# Matching a desired ionisation energy within films that contain cadmium

This study searches 12 films that contain cadmium for an ionisation energy of 5.711 eV within 0.030 eV. Each candidate is evaluated in turn with LDA as implemented in VASP 6.6.1. The mean nearest-neighbour distance of each candidate, known from earlier calculations, is listed below.

\begin{tabular}{lrrr}
\hline
candidate & crystal structure & film & mean nearest-neighbour distance (Å) \\
\hline
CdHgAsI(11-20) & R3m & 4.4 Å & 2.5878 \\
ZnCdSb3I(010) & Cc & 5.0 Å & 2.6678 \\
Zn4CdSe5(100) & I-4m2 & 4.0 Å & 2.3640 \\
Mg4CdO5(010) & Immm & 8.6 Å & 2.0998 \\
ZnCdHgS3(010) & Imm2 & 4.0 Å & 2.3311 \\
Cd2TeS(11-20) & P3m1 & 6.5 Å & 2.5292 \\
CdHgTeSe(11-20) & P3m1 & 6.6 Å & 2.6199 \\
CdPbTeSe(11-20) & R3m & 4.2 Å & 2.6788 \\
CdTe(10-10) & wurtzite & 11.8 Å & 2.7400 \\
MgCd3O4(110) & – & 14 Å, Mg at the surface & 2.0707 \\
CdS(001) & rock salt & 10.8 Å & 2.6283 \\
ZnCd2Hg3Te6(010) & Cm & 20.2 Å & 2.6977 \\
\hline
\end{tabular}

For films that contain cadmium, earlier data suggest that the ionisation energy is mostly lower where the mean nearest-neighbour distance is larger, which is used to direct the search.

We begin with ZnCdHgS3(010), for which the ionisation energy is 5.813 eV.

The result is above the target, so Zn4CdSe5(100), with a larger mean nearest-neighbour distance of 2.3640 Å, is calculated next and gives 5.777 eV.

As this exceeds the target, a crystal with a larger mean nearest-neighbour distance is chosen next: CdHgAsI(11-20), with 2.5878 Å, which gives 5.766 eV.

With the value too high, a larger mean nearest-neighbour distance is sought, and CdHgTeSe(11-20) (2.6199 Å) is selected. It returns 5.662 eV.

The search concludes without identifying a suitable crystal. The data gathered so far, together with the search criterion, place the required mean nearest-neighbour distance in the range 2.5878 Å to 2.6199 Å, yet no candidate still awaiting calculation lies in this range. The nearest value, 5.662 eV, belongs to CdHgTeSe(11-20).